### Candidates from crystals that contain gallium with a target band gap

One candidate at a time, the band gap of 9 crystals that contain gallium is calculated with r2SCANh in VASP 6.6.1 until one comes to 0.7 eV, within 0.1 eV. Before these calculations, all structures were relaxed with PBEsol.

Each candidate's mean atomic mass is available in advance, as listed here.

```
candidate	structure	mean atomic mass (u)
Ga2InN3	R3	49
MgGaInO4	R3m	39
GaP	wurtzite	50
GaInAg2O4	P2/m	58
GaInSb2	R3m	107
AlGa2BN4	P-42m	29
GaInSbP	P3m1	84
GaTlAsP	I-4m2	95
Al2Ga3InN6	P31m	38
```

Among crystals that contain gallium, a higher mean atomic mass mostly goes with a smaller band gap, according to earlier results. The search uses this. Starting with GaTlAsP gives a band gap of 0.2 eV. The value is below the target, so GaInSbP comes next. Its mean atomic mass, 84 u, is lower, and its result is 0.8 eV. This is the crystal sought, and the search ends.